### Determination of the biaxial strain in the (0001) plane at which TiAl10W (P312) attains a specified volume per atom

At what biaxial strain in the (0001) plane does the volume per atom of TiAl10W (P312) reach 15.512 Å³, within 0.020 Å³? Calculations with MACE-MPA-0 in MACE are used to answer this. Calculations are available at the following settings only: 0, +0.5, +1 and +1.5 %.

At 0 %, the starting point, the result is 15.414 Å³.

The search has so far produced a value that is too low. Because stretching a crystal usually gives it more volume, it proceeds to +0.5 %, where the result is 15.521 Å³.

The search concludes at +0.5 %, where the value of 15.521 Å³ satisfies the target of 15.512 Å³, after two runs.

Interpolated between the calculated points, a value of exactly 15.512 Å³ lies at about +0.458 %.